What we want is the thickness of a hydrogen-capped film with (001) faces at which Ge (diamond) has a band gap of 0.566 eV, give or take 0.070 eV. To find it, we run PBE calculations in VASP 6.6.1. Before guessing, remember that the setting can only be 5.8, 10.1, 14.4 and 18.7 Å, because those are the runs we are able to do.

At 18.7 Å, the first calculation comes out at 0.355 eV. Because the first run used an extreme setting and undershot, every remaining candidate lies on the same side. Next up is 14.4 Å, and it comes out at 0.556 eV. So 14.4 Å is our answer, with 0.556 eV, found in two runs.